The biaxial strain in the (001) plane at which the mean nearest-neighbour distance of Mg2Zn5CdO8 (Cm) equals 1.9602 Å, to within 0.0004 Å, is found by calculations in SIESTA 5.4.2 with LDA. Only the following settings are available for calculation: -1, -0.5, 0, +0.5 and +1 %.

The first run, at 0 %, gives 1.9581 Å. The last result is too low, and stretching a crystal usually moves its atoms apart. Accordingly, +0.5 % is tried next. It yields 1.9602 Å. The tolerance is met, so no further run is needed.